Tuning the mean nearest-neighbour distance of YFe3 (R-3m) by biaxial strain in the (0001) plane

To find the biaxial strain in the (0001) plane that brings the mean nearest-neighbour distance of YFe3 (R-3m) to 2.534 Å (within 0.001 Å), a series of PBEsol calculations was run in the unnamed plane-wave code. Runs are available only at -2, -1, 0, +1 and +2 %.

At 0 %, the starting point, the result is 2.524 Å.

The value so far is too low. Since stretching a crystal usually moves its atoms apart, the next run moves to +1 %, which gives 2.529 Å.

The next setting comes from a straight line through the last two runs, which hits the target at roughly +2.0 %. Nearest available is +2 %, with 2.534 Å.

That is within tolerance of the target, so the search stops here.